### Crystals with the spinel structure that contain oxygen screened by formation energy

Which of 12 crystals with the spinel structure that contain oxygen has a formation energy of -1.7456 eV/atom, within 0.0500 eV/atom? We calculate the formation energy with PBEsol in VASP, one candidate at a time. The mean atomic mass is already known for every candidate. Here it is:

| candidate | mean atomic mass (u) |
|---|---|
| CaCr2O4 | 30 |
| TiCu2O4 | 34 |
| Fe2CuO4 | 34 |
| AlNi2O4 | 30 |
| In2FeO4 | 50 |
| MnNi2O4 | 34 |
| Na2MoO4 | 29 |
| Zn2SnO4 | 45 |
| Al2GeO4 | 27 |
| MgGa2O4 | 33 |
| Cr2FeO4 | 32 |
| Co2CuO4 | 35 |

We can lean on earlier results for crystals with the spinel structure that contain oxygen. In those, crystals with a higher mean atomic mass mostly had a higher formation energy. The choice follows this trend. First candidate: Co2CuO4. Its formation energy is -1.0689 eV/atom. This is too high, so we go to a crystal with a lower mean atomic mass. That is Al2GeO4, with 27 u. Its result is -2.3667 eV/atom. This is too low, so we go to a crystal with a higher mean atomic mass. That is TiCu2O4, with 34 u. Its result is -1.5520 eV/atom. From the last two results, a straight line points to a mean atomic mass of roughly 32 u. We take Cr2FeO4, with 32 u, as the closest. It gives -1.7421 eV/atom. So the search ends here, after four runs. This is the crystal we wanted.